Crystals of space group Pmm2: locating a crystal with a chosen longitudinal speed of sound

The goal is a longitudinal speed of sound of 3.1 km/s, within 0.1 km/s. We test 16 crystals of space group Pmm2 one by one, using MACE-MPA-0 in MACE.

The mean nearest-neighbour distance of the candidates, from earlier calculations, is listed below.

\begin{tabular}{lr}
\hline
candidate & mean nearest-neighbour distance (Å) \\
\hline
SiGeSnPb2C3 & 2.155 \\
Cu3Ag3Sn2 & 2.783 \\
CoNiPt2 & 2.550 \\
SrSn2PbO6 & 2.172 \\
MnFe2Co3Ni6 & 2.495 \\
NiCuAg4Sn2 & 2.802 \\
ScInN2 & 2.272 \\
CdCuSeS & 2.390 \\
CoNi2Cu & 2.475 \\
Ag12Sn3Sb & 2.990 \\
NiCu2Ru & 2.547 \\
LaCeAu2Bi2Sb2 & 3.114 \\
ZnCdSeS & 2.466 \\
MnFe2Ni6Pt3 & 2.557 \\
Co2AgSn & 2.634 \\
Be3CdTe3Se & 2.426 \\
\hline
\end{tabular}

For crystals of space group Pmm2, mean nearest-neighbour distance and longitudinal speed of sound mostly move in opposite directions in earlier results. A larger mean nearest-neighbour distance therefore suggests a lower longitudinal speed of sound.

First, CoNi2Cu: the longitudinal speed of sound is 5.8 km/s.

Since the value is too high, we try LaCeAu2Bi2Sb2. Its mean nearest-neighbour distance of 3.114 Å is larger. The result is 3.1 km/s.

This crystal is the one sought, and the search stops.